# Which of the crystals of the CsCl type has the wanted lattice parameter a?

Here the question is which of 16 crystals of the CsCl type has a lattice parameter a of 3.3772 Å, within 0.0500 Å. To answer it, I calculate the lattice parameter a with r2SCAN in GPAW, one crystal at a time. The table below gives the mean atomic mass of each candidate, which is known in advance.

```
candidate  mean atomic mass (u)
RbAu                      141.2
ScAu                      121.0
MgPd                       65.4
HfIr                      185.4
TiMo                       71.9
TiRu                       74.5
NaO                        19.5
FeRh                       79.4
HgO                       108.3
NaCd                       67.7
TlBr                      142.1
MnSi                       41.5
MnCo                       56.9
MgAg                       66.1
AlSb                       74.4
AgRu                      104.5
```

For crystals of the CsCl type, earlier results suggest that the lattice parameter a is mostly larger where the mean atomic mass is higher. I let this guide the search.

1. The first candidate is TiRu. Its lattice parameter a comes out as 3.0709 Å.
2. To bring the value up, I go to a crystal with a higher mean atomic mass: HgO (108.3 u). It gives 2.9887 Å.
3. With HgO the value moved the wrong way, which shows that the mean atomic mass is not the only thing that matters. The search goes on. To bring the value up, I go to a crystal with a higher mean atomic mass: TlBr (142.1 u). It gives 3.9925 Å.
4. From the last two results, a straight line suggests a mean atomic mass near 121.4 u. I take ScAu, the nearest of those left at 121.0 u, and obtain 3.3866 Å.

With this crystal I have found the one with 3.3772 Å, after four runs in all.